**Adjusting the thickness of a film with (110) faces to reach a target minimum direct gap in GaCuSe2 (I-42d)**

I looked for the thickness of a film with (110) faces at which GaCuSe2 (I-42d) has a minimum direct gap of 1.753 eV, allowing 0.030 eV either way, using PBE+U in the unnamed plane-wave code. Only the settings 4, 6, 8 and 10 Å can be run, and no values in between.

A first run at 10 Å gave a value of 1.451 eV. 6 Å was tried next, because the first run, made at the end of the range of settings, gave a value that was too low and left candidates on one side only. It gave 1.746 eV. As this is within the tolerance, no further runs were needed. The search took two runs in total.